Among 12 crystals of space group Cmc2_1, a crystal with a shear modulus of 72.2 GPa within 7.0 GPa is sought. The shear modulus is obtained for one candidate after another from PET-OMat-S calculations in UPET.

Earlier calculations provide the volume per atom for each candidate. These values are given in the following table.

```
candidate    volume per atom (Å³)
Ba2PbP2                      33.1
Li2FeO3                      11.1
Al3As2P                      22.6
Li2La2Si2Sn                  22.9
AlIn2N3                      14.0
GaIn2N3                      14.5
B3P2N                         9.6
Ag2GeTe3                     32.3
Cu2GeSe2S                    21.0
MgCd2Se2S                    27.5
PdPt2Te3                     22.3
CrMo2N3                       9.5
```

Previous results for crystals of space group Cmc2_1 suggest that a larger volume per atom is mostly accompanied by a lower shear modulus. The next candidate is chosen on this basis.

Starting with Li2La2Si2Sn, the calculation yields a shear modulus of 36.6 GPa. To raise the result, the next crystal has a smaller volume per atom: Cu2GeSe2S, at 21.0 Å³. Its calculation gives 26.7 GPa. The value for Cu2GeSe2S departs from the target in the direction opposite to that expected. Factors other than the volume per atom are therefore involved. The search is continued. Since the result falls short of the target, the next candidate should have a smaller volume per atom. This is GaIn2N3 (14.5 Å³), which gives 65.2 GPa. This crystal matches the target of 72.2 GPa within the tolerance. The search ends after three runs.